**Matching an ionisation energy within films with (10-10) faces**

The goal is to find, among 14 films with (10-10) faces, one with an ionisation energy of 5.65 eV ± 0.07 eV. Each candidate is calculated with PBE in Quantum ESPRESSO 7.5.

The band gap of each candidate is known from earlier calculations:

| candidate | crystal structure | film | band gap (eV) |
|---|---|---|---|
| Sc2AlN3(10-10) | P-3m1 | 10.8 Å | 0.97 |
| TiSiC2(10-10) | P6_3mc | 11.2 Å | 0.53 |
| ZnSe(10-10) | wurtzite | 10.5 Å | 1.64 |
| InAs(10-10) | wurtzite | 3.8 Å | 1.31 |
| SiGe(10-10) | wurtzite | 10.3 Å, H-capped | 0.86 |
| HgTe(10-10) | P3_121 | 10.9 Å | 0.91 |
| Ga3InN4(10-10) | – | 11 Å, In at the surface | 0.44 |
| MgS(10-10) | P6_3mc | 7.0 Å | 2.77 |
| Li3Al2GaO6(10-10) | P31m | 9.3 Å | 2.06 |
| Al3Ga3Sb3As2P(10-10) | P31m | 12.5 Å | 0.65 |
| ZnO(10-10) | wurtzite | 11.4 Å | 0.93 |
| MgTe(10-10) | wurtzite | 12.0 Å | 2.43 |
| AlGa2In3N6(10-10) | P31m | 10.1 Å | 0.85 |
| MgZnO2(10-10) | R-3m | 4.4 Å | 0.93 |

Among films with (10-10) faces, a larger band gap has mostly gone with a higher ionisation energy in earlier results. The search uses this to pick candidates.

The search begins with Sc2AlN3(10-10), whose ionisation energy is 3.96 eV. The result is below the target. We move to a larger band gap and try MgTe(10-10) (2.43 eV), which gives 5.81 eV. The last two results, on a straight line, reach the target at a band gap of about 2.30 eV. We take Li3Al2GaO6(10-10) (2.06 eV), the nearest remaining, and get 5.89 eV. Li3Al2GaO6(10-10) goes against the rule of thumb: its result is further from the target, so other factors besides the band gap matter. Since the value is too high, we choose ZnSe(10-10), whose band gap is smaller at 1.64 eV. The result is 5.68 eV. This crystal meets the target of 5.65 eV within tolerance, so the search stops.